Calculations with PBEsol in GPAW 26.7.0 are used to find the share of Lu replaced by Hf at which the mean nearest-neighbour distance of LuB2 (P6/mmm) comes to 2.041 Å, allowing a deviation of 0.003 Å. Only the settings 0, 33.3, 66.7 and 100 % are accessible to calculation.

The first run, at 66.7 %, gives 2.051 Å. This is too high. Since a single run does not show in which direction to proceed, a second run is made at 33.3 %. It gives 2.065 Å. According to a straight line through the last two points, the target lies at about 91 %. Of the available settings, 100 % is nearest. It yields 2.039 Å. The deviation from the target is within the tolerance, and the search ends here.